At which biaxial strain in the (110) plane does the magnetocrystalline anisotropy energy of Fe (bcc) reach 0.0002 meV/atom, within 0.0020 meV/atom? LDA calculations in GPAW 26.7.0 answer this. Only 0, +1, +2 and +3 % are available as settings for the runs.

The first run, at +2 %, gives -0.0197 meV/atom. That is too low, and one run does not show which way to go, so we try +3 %. It gives -0.0327 meV/atom. Through the last two results, a straight line hits the target near +0.5 %. At 0 %, the nearest setting we can use, we get 0.0000 meV/atom. We accept this result, since it falls within the tolerance around the target 0.0002 meV/atom. The search ends after three runs.

The table lists every run described above, in the order in which we make them.

```
strain (%)	magnetic anisotropy, positive for an easy axis (meV/atom)
2	-0.0197
3	-0.0327
0	0.0000
```